For Li2PtOsO6 (R-3), we searched for the biaxial strain in the (0001) plane yielding a volume per atom of 10.180 Å³ within 0.010 Å³, with each run calculated at the MACE-MPA-0 level in MACE 0.3.16. Runs can be carried out only at -3, -2, -1 and 0 %, with no intermediate settings.

A first calculation at -3 % gives a value of 9.993 Å³.

It is known that stretching a crystal usually gives it more volume. As the value reached so far is too low, the search moves to the side this points to, where -1 % gives 10.185 Å³.

Since this is within the tolerance, the search is complete after two runs.